Among 9 crystals of space group Cm, the aim was to find one whose band gap is 2.749 eV, give or take 0.100 eV. Each candidate was calculated in turn with PBE0@PBE, using GPAW. The structures had already been relaxed with PBEsol before any of these calculations.

We already have the mean atomic mass for all of them, as listed here.

```
candidate	mean atomic mass (u)
LaLuTaAsO8	58.1
Al3In2BN6	33.8
AlGaIn3N5	51.1
Zn4TeS3	60.7
MgZnSi2O6	24.2
Mg2ZnHgTe4	103.1
GaAlN2	31.2
Zn2Cd2Te3S	96.3
Al2Ga3Sb3As2	77.8
```

I chose candidates with one trend in mind: in earlier results for crystals of space group Cm, those with a higher mean atomic mass tend to have a smaller band gap.

The search began with MgZnSi2O6, giving 6.391 eV.

Since the result is above the target, I picked Al2Ga3Sb3As2, whose mean atomic mass is higher, at 77.8 u. It came out at 1.618 eV.

Going by a straight line through the last two results, the target should lie at a mean atomic mass near 65.1 u. I chose Zn4TeS3 (60.7 u), the closest of those not yet tried, and got 2.604 eV.

A linear estimate based on the last two runs points to a mean atomic mass of about 58.2 u, so I took LaLuTaAsO8, whose mean atomic mass of 58.1 u is the nearest remaining. It gave 5.100 eV.

No luck, I'm sorry to say. The search is done, and whilst the results and the guiding rule suggest a mean atomic mass somewhere from 58.1 u to 60.7 u, there isn't an untried candidate within those bounds. Of everything tested, Zn4TeS3 came nearest, at 2.604 eV.